## Which strain along [0001] under uniaxial stress brings the volume per atom of TaWMo2N4 (P3m1) to a set value

For TaWMo2N4 (P3m1), the volume per atom is to be brought to 10.256 Å³, within 0.005 Å³, by choosing the strain along [0001] under uniaxial stress. Calculations with PET-OMat-S in UPET 0.3.1 at different settings settle the question. Calculations are available only at -1, -0.5, 0, +0.5 and +1 %, so the answer has to be chosen from among these settings.

Starting at 0 %, the result is 10.300 Å³. We know that stretching a crystal usually gives it more volume. With the value so far too high, this tells us to continue with -0.5 %, and that run yields 10.280 Å³. The linear estimate from the last two runs is about -1.10 %, so the next run is at the nearest available setting, -1 %. It gives 10.259 Å³. That is close enough to the target, and the search is complete after three runs.